Our question: at what biaxial strain in the (001) plane does the mean nearest-neighbour distance of MgPt3N3F3 (Pm) reach 1.905 Å, within 0.001 Å? We answer it with PET-MAD-S 1.6 calculations in UPET. The answer must come from the settings we can actually run. Those are -3, -2, -1 and 0 %, and only those.

We begin with a run at −2 %. It returns 1.897 Å.

We are too low at the moment. Recall that stretching a crystal usually moves its atoms apart. This points us to −1 %, which gives 1.900 Å.

From a straight line through the last two results, we expect the target near +0.7 %. The nearest setting on offer is 0 %. There we get 1.905 Å.

That meets the tolerance. No further runs are needed.

For reference, the next table repeats each run from the text above, in the sequence in which the runs were carried out.

```
strain (%)  mean nearest-neighbour distance (Å)
−2                                        1.897
−1                                        1.900
0                                         1.905
```